Here we search for the thickness of a film with (110) faces that brings the band gap of CdTe (zinc blende) to 1.455 eV within 0.030 eV, using PBE+D3(BJ) in VASP. Before these calculations, the structures had been relaxed with PBE, which is not the method used for the values here. Keep in mind that runs are possible only at 4.7, 7, 9.4 and 11.7 Å.

The starting run at 9.4 Å comes out at 1.397 eV.

Since the result is too low and one run gives no direction, we add a run at 7 Å. It gives 1.476 eV.

With this, we are within the tolerance of the target, and no further runs are needed.